This search runs through 12 crystals of two elements one by one. It stops at a longitudinal speed of sound of 6.067 km/s, within 0.100 km/s. All calculations use PW91 in VASP 6.6.1.

Each candidate has a volume per atom from earlier calculations. These are listed below.

```
candidate    structure  volume per atom (Å³)
GaAs       zinc blende                23.730
BAs        zinc blende                13.988
GeS          rock salt                20.134
Bi5Sb3             R3m                35.201
FeNi3       Cu3Au type                11.112
SiGe5            P-3m1                23.452
HgS        zinc blende                27.070
AlNi         CsCl type                12.092
ScSe         NiAs type                20.818
CuI        zinc blende                28.059
FePt3       Cu3Au type                15.028
GeSe         rock salt                22.774
```

Among crystals of two elements, a larger volume per atom mostly goes with a lower longitudinal speed of sound. Earlier results show this. The choice of candidate follows it.

The search starts with ScSe. The result is 5.456 km/s. The result is too low. Next is GeS, with a smaller volume per atom (20.134 Å³). It gives 5.479 km/s. The result falls short of the target. So the search moves to a smaller volume per atom, picking FePt3 (15.028 Å³). The result is 4.281 km/s. The result for FePt3 moved away from the target. This goes against the rule of thumb. The volume per atom alone does not decide the outcome. A smaller volume per atom should raise the result. Candidate FeNi3 (11.112 Å³) gives 6.089 km/s. This is the crystal sought. The search ends after four runs.